# Search for a prescribed volume per atom among crystals of space group Cm

Using UPET with PET-MAD-S 1.6, we screen 8 crystals of space group Cm one by one for a volume per atom of 13.4 Å³ within 0.5 Å³. For guidance, the mean atomic mass of each candidate is listed:

| candidate | mean atomic mass (u) |
|---|---|
| Ga2B3P2N3 | 28 |
| ZrTiO4 | 34 |
| Al2In2As3P | 67 |
| ScBAs2 | 51 |
| TiW2MoSi5 | 72 |
| Mg2Hg3Te4S | 119 |
| Sc2TiSiO7 | 25 |
| GaInAsP | 73 |

Earlier results for crystals of space group Cm show that a higher mean atomic mass mostly goes with a larger volume per atom, which guides the choice.

The first candidate, ScBAs2, gives 17.5 Å³. To lower the result, the next candidate has a lower mean atomic mass: ZrTiO4 at 34 u, yielding 13.4 Å³. This is the crystal sought, found after two runs.